At which pressure does the density of AlInO3 (cubic perovskite) reach 6.432 g/cm³, within 0.020 g/cm³? We answer this with MACE-MPA-0 calculations in MACE. The available settings are 0, 3, 6 and 9 GPa, and no others can be used for a run.

Our first calculation is at 6 GPa. It gives 6.302 g/cm³.

At this point the value is too low. Recall that pressure raises the density. Following this, we move to 9 GPa, which gives 6.425 g/cm³. That is within the tolerance, and the search ends here.